Calculations at the LDA level in Quantum ESPRESSO are used here to find at which pressure the volume per atom of MgSnO2 (P4mm) equals 15.9 Å³, within 0.3 Å³. We can run the calculations at 0, 2, 4 and 6 GPa, and at no other settings.

At 2 GPa, the first result is 15.4 Å³.

So far the result is too low. It is known that pressure lowers the volume per atom. Following this, the search moves to 0 GPa and obtains 16.7 Å³. Neither 0 GPa nor 2 GPa is close enough, although these neighbouring settings give results on either side of 15.9 Å³. Of the two, 2 GPa is closer, at 15.4 Å³. A linear estimate between them reaches the target at roughly 1.2 GPa.